The pressure at which the lattice parameter a of Al3In2As3P2 (R3m) equals 4.011 Å, to within 0.006 Å, is found by calculations in the unnamed plane-wave code with r2SCAN. Admissible settings: 0, 2, 4 and 8 GPa. No intermediate values can be computed.

First run: 0 GPa, result 4.075 Å. The value so far is too high. Since pressure usually shortens the lattice parameters, the next run uses 4 GPa. It gives 4.007 Å. The tolerance is met, so no further run is needed.